### Crystals of three elements: selection by electronic permittivity

The aim is to find, among 13 crystals of three elements, one with an electronic permittivity of 2.48 within 0.20. Candidates are calculated one at a time with r2SCAN in the unnamed code.

The band gap of every candidate is known from previous calculations and is tabulated as follows.

| candidate | structure | band gap (eV) |
|---|---|---|
| CaTiF6 | Fm-3m | 5.390 |
| Zn4Te3Se | Pm | 1.332 |
| K2BrCl | P4/mmm | 5.364 |
| MgCdTe2 | Cm | 2.035 |
| Al5InAs6 | P31m | 1.917 |
| KNbO3 | R-3 | 4.421 |
| K3SbS4 | I-43m | 2.661 |
| NaInS2 | Pna2_1 | 2.612 |
| KNbO3 | P4mm | 1.996 |
| HfGe5N8 | I-4 | 1.925 |
| PbClF | P4/nmm | 3.902 |
| K4I3Cl | Im-3m | 4.242 |
| Sc2Ge2O7 | C2/m | 5.071 |

Previous calculations on crystals of three elements show a tendency for the electronic permittivity to be lower when the band gap is larger, and this informs the selection. Starting with HfGe5N8, the result is 5.67. As the value is above the target, K4I3Cl is tried next, having a larger band gap (4.242 eV). It yields 2.91. A linear estimate places the target at a band gap of about 4.603 eV. Among the remaining candidates, KNbO3 (R-3) is nearest with 4.421 eV, and its result is 3.59. The result for KNbO3 (R-3) moved away from the target, contrary to the rule of thumb. The band gap therefore does not decide the matter alone. The search continues. As the value is above the target, K2BrCl is tried next, having a larger band gap (5.364 eV). It yields 2.34. This crystal is the one sought, and the search ends here.